For Si7Sn9 (Cm), the volume per atom depends on biaxial strain in the (001) plane. Which value gives 27.80 Å³, within 0.05 Å³? MACE-MPA-0+D3(BJ) calculations in MACE 0.3.16 decide. For this search, the available settings are 0, +1.2, +2.4 and +3.6 %. Values in between cannot be calculated.

We start at +2.4 %. The result is 27.89 Å³.

We know that stretching a crystal usually gives it more volume. The current value is too high. This points to +1.2 % as the next setting. The result is 27.65 Å³.

No setting meets the tolerance. The target of 27.80 Å³ lies between the results for +1.2 % and +2.4 %, which are neighbours. Neither is close enough. The closest is +2.4 %, with 27.89 Å³. A straight line between the two results reaches the target at about +2.0 %.